### Matching a target formation energy within crystals that contain titanium

Task: among 15 crystals that contain titanium, find one with a formation energy of −2.48 eV/atom, within 0.10 eV/atom. Method: SevenNet-l3i5. Program: SevenNet. One candidate per run. Table: mean nearest-neighbour distance for each candidate, from earlier calculations.

| candidate | structure | mean nearest-neighbour distance (Å) |
|---|---|---|
| TiWSi2Ge2 | F222 | 2.58 |
| TiC2O6 | C222 | 1.43 |
| Ti3Al4Ni2 | C222 | 2.62 |
| HfTiVN3 | P3m1 | 2.13 |
| SrTi2PbO6 | Pmm2 | 2.00 |
| Hf3TiC4 | R-3m | 2.28 |
| Ba4TiNbSn2O12 | I4/mmm | 2.22 |
| Ti2O3 | Pnma | 2.07 |
| MgTi2O5 | Cmcm | 1.90 |
| Ti2SnPb3O9 | P4mm | 2.04 |
| ZrHf2TiSe8 | P-42m | 2.63 |
| Sr2TiNbSe6 | P4/mmm | 2.71 |
| CaTi2O5 | Cmcm | 1.88 |
| NaTi2O3 | P-3m1 | 2.14 |
| ZrHfTiGeO8 | I-4 | 1.88 |

Guide for the search: in earlier results for crystals that contain titanium, the formation energy is mostly higher where the mean nearest-neighbour distance is larger.

First candidate: Ti2O3. Its formation energy comes out at −2.85 eV/atom. The last result is too low, so the search moves to a larger mean nearest-neighbour distance. Ba4TiNbSn2O12 (2.22 Å) gives −2.57 eV/atom. This crystal is the one sought. The search ends.